At what thickness of a hydrogen-capped film with (10-10) faces does the ionisation energy of SiC (wurtzite) reach 5.546 eV, to within 0.008 eV? This is answered with a series of HSE06@PBE calculations in GPAW. All structures were first relaxed with LDA and then used unchanged in the calculations. Calculations can be carried out only at 5.3, 8, 10.6 and 13.3 Å, so any answer is restricted to these settings.

A first calculation at 10.6 Å returns 5.570 eV. Since the value is too high and one run gives no sense of direction, 5.3 Å is tried next. The result is 5.703 eV. That step was in the wrong direction. A run at 13.3 Å instead returns 5.551 eV. The result is close enough to 5.546 eV, and the search stops here after three runs.